# Finding the biaxial strain in the (0001) plane that gives SnSeS (P3m1) a chosen minimum direct gap

This example asks at which biaxial strain in the (0001) plane the minimum direct gap of SnSeS (P3m1) equals 1.275 eV, to within 0.010 eV. We answer it by calculations in GPAW with PBEsol+D3(BJ). These calculations start from structures that had been relaxed with PBE+D3(BJ), not with the method used for the values themselves. Calculations are available only at the following settings: -1.6, -0.8, 0, +0.8 and +1.6 %.

We start at 0 % and obtain 1.124 eV. Too low, then. One result alone does not show the direction, so the next run is at +1.6 %. The result is 0.739 eV. If we draw a straight line through the last two results, it meets the target near -0.63 %. We run at -0.8 %, the closest setting available, and obtain 1.275 eV. The search therefore ends after three runs, since the result is within the tolerance.